The search covers 9 crystals of two elements. Its aim is a minimum direct gap of 1.48 eV, within 0.10 eV. Each step is one calculation with LDA in GPAW 26.7.0 with local orbitals. These calculations start from structures relaxed with r2SCAN+D3(BJ).

The mean atomic mass of each candidate is already known. The table lists it.

```
candidate	structure	mean atomic mass (u)
H2O	P4_2nm	6.0
TiS3	P2_1/m	36.0
SnF4	C2/c	38.9
SnS2	CdI2 type	60.9
HgTe	P3_221	164.1
TeI2	rutile	127.1
HgSe	P3_221	139.8
RuO4	C2/c	33.0
BiS2	C2/m	91.0
```

This search draws on earlier results for crystals of two elements. In those, the minimum direct gap was mostly smaller when the mean atomic mass was higher. The next candidate is chosen accordingly.

The search starts with TeI2. The result is 0.59 eV. This is below the target. The next candidate should have a lower mean atomic mass. The choice is BiS2 (91.0 u), which gives 1.16 eV. If the last two results are joined by a straight line, the target corresponds to a mean atomic mass of roughly 70.7 u. Among those not yet calculated, SnS2 (60.9 u) is nearest, and the result is 1.62 eV. No match was found. For the wanted crystal, the mean atomic mass should lie between 60.9 u and 91.0 u. This follows from the results so far and from the rule that guided the search. No candidate left untried falls between these values. The result nearest to this range was that of SnS2, at 1.62 eV.